We wish to determine the share of Cl replaced by Br that brings the electron affinity of TiCdCl6 (single layer) to 5.739 eV, to within 0.010 eV. The calculations are made in GPAW with PBE. Only the settings 0, 16.7, 50, 83.3 and 100 % are available for the calculations.

To begin with, we try 83.3 %, and the result is 5.608 eV. Because the value is too low and one run gives no sense of direction, we make a second run, at 16.7 %. This gives 5.736 eV. This lies within the tolerance, and we stop the search at this point.